# Finding the biaxial strain in the (110) plane at which SiGe (zinc blende) reached the minimum direct gap we wanted

The question was at which biaxial strain in the (110) plane the minimum direct gap of SiGe (zinc blende) would reach 0.7 eV, within 0.1 eV, and we answered it with LDA calculations in Elk 10.4.9. The geometries came from an earlier relaxation with PBE. Only the settings -1.2, 0, +1.2 and +2.4 % are admissible for the calculations.

We opened with a run at 0 %. It returned 1.1 eV. The value so far was too high. One point could not tell us the direction, so a second run at +2.4 % was needed, and it gave 0.5 eV. A straight line through the last two runs reached the target at about +1.6 %. The nearest setting available was +1.2 %, and it gave 0.8 eV. That landed within the tolerance, which ended the search.